## Search over strain along [0001] under uniaxial stress for a target mean nearest-neighbour distance in AlGaSbAs (P3m1)

Using GPAW with PBE, we look for the strain along [0001] under uniaxial stress at which the mean nearest-neighbour distance of AlGaSbAs (P3m1) comes to 2.5450 Å, to within 0.0010 Å. Sampling is restricted to -1.6, -0.8, 0, +0.8 and +1.6 %, with nothing in between.

A first calculation at 0 % returns 2.5486 Å. It is known that stretching a crystal usually moves its atoms apart. With the current value too high, that points to -1.6 %, and the run there gives 2.5368 Å.

Drawing a straight line through the last two points puts the target near -0.49 %, so -0.8 % comes next and gives 2.5425 Å. Neither -0.8 % nor 0 % hits the target of 2.5450 Å within the tolerance, although the two neighbouring settings bracket it. With 2.5425 Å, -0.8 % comes closest. On a straight line between their results, the target falls at about -0.47 %.

Below, the runs appear in the sequence in which they were carried out.

```
strain (%)  mean nearest-neighbour distance (Å)
0                                        2.5486
-1.6                                     2.5368
-0.8                                     2.5425
```